Searching crystals of space group P6_3/mmc for a target density

Our task is to find, among 11 crystals of space group P6_3/mmc, a crystal with a density of 10.1 g/cm³, within 0.2 g/cm³. Each candidate gets its own PBE calculation in the unnamed plane-wave code.

We already know the mean atomic mass of every candidate, so we list it here:

| candidate | mean atomic mass (u) |
|---|---|
| Ca | 40.1 |
| GaS3 | 41.5 |
| KAlAs3 | 58.2 |
| SrO | 51.8 |
| Ca2Sn2N | 66.3 |
| Ti2SnS | 61.6 |
| BaMo3 | 106.3 |
| Cl | 35.5 |
| GaW | 126.8 |
| VBe3 | 19.5 |
| BeH | 5.0 |

Here the mean atomic mass helps us. For crystals of space group P6_3/mmc, earlier results show that a higher mean atomic mass mostly means a higher density, so we pick candidates accordingly. We begin with Ti2SnS and get 5.7 g/cm³. The result is below the target, so we go for a higher mean atomic mass. With GaW, at 126.8 u, we get 10.1 g/cm³. Here we find it: this is the crystal we are after.